**Which share of Y replaced by Sc brings YAg (CsCl type) to the desired volume per atom**

I looked for the share of Y replaced by Sc at which YAg (CsCl type) has a volume per atom of 20.193 Å³, allowing 0.200 Å³ either way, using PET-OMAD-S in UPET. The calculations can only be carried out at 0, 25, 50, 75 and 100 %, so the answer is limited to these settings.

At 0 %, the first calculation gave 22.958 Å³. With the extreme setting of the first run giving too high a result, every remaining candidate lay on a single side of it. Of these, 50 % was tried next, and the calculation returned 21.186 Å³.

A linear estimate based on the last two runs gives about 78 %, so I took the nearest available setting, 75 %. It gave 20.261 Å³. With 20.261 Å³ at 75 %, the target of 20.193 Å³ is met, after three runs.

All runs referred to so far appear in the table below, in the sequence in which they were performed.

| share replaced (%) | volume per atom (Å³) |
|---|---|
| 0 | 22.958 |
| 50 | 21.186 |
| 75 | 20.261 |